# Selecting among films that contain sulfur by their ionisation energy

Which of 9 films that contain sulfur has an ionisation energy of 6.059 eV, within 0.060 eV? The ionisation energy was calculated for one candidate at a time with PBE in GPAW 26.7.0.

The mean nearest-neighbour distance of each candidate is known from earlier calculations and is listed in the table below.

```
candidate	crystal structure	film	mean nearest-neighbour distance (Å)
Ge3TeSeS(010)	Cm	6.0 Å	2.48
Ge4SnTe4S(010)	Cm	8.4 Å	2.71
AlGaS3(100)	C2/m	7.6 Å	2.32
SrS(110)	rock salt	4.2 Å	2.81
BaAg2S2(11-20)	P-3m1	4.4 Å	2.59
ZnCdSeS(11-20)	P3m1	6.1 Å	2.41
ZnS(110)	zinc blende	11.6 Å	2.31
CdHgTeS(11-20)	R3m	8.9 Å	2.61
NaLiAl2S4(11-20)	P3m1	5.8 Å	2.30
```

Within films that contain sulfur, the mean nearest-neighbour distance and the ionisation energy have mostly moved in opposite directions in earlier results, those with a larger mean nearest-neighbour distance having a lower ionisation energy. The next candidate is chosen accordingly.

A first calculation on Ge4SnTe4S(010) yields 4.813 eV.

The value lies below the target. ZnCdSeS(11-20), whose mean nearest-neighbour distance is smaller at 2.41 Å, is therefore calculated next and gives 5.934 eV.

Linear estimate from the last two results: a mean nearest-neighbour distance of about 2.38 Å. The closest remaining candidate is AlGaS3(100), at 2.32 Å. It gives 6.029 eV.

This is the crystal that was looked for, and the search concludes after three runs.